Finding the strain along [100] under uniaxial stress that gives YAl2GaN4 (C2/m) a chosen uniaxial stress

For YAl2GaN4 (C2/m), the uniaxial stress is to reach 4.2 GPa, within 0.4 GPa. The strain along [100] under uniaxial stress needed for this is found with PET-MAD-S 1.6 calculations in UPET. Runs are available only at -1, -0.5, +0.5 and +1 %.

Starting at +0.5 %, the value is 2.0 GPa. So far the value is too low. It is known that more stretching needs more tensile stress. The search therefore moves to +1 %, which gives 4.0 GPa. With this, the target is reached. Two runs were needed in total.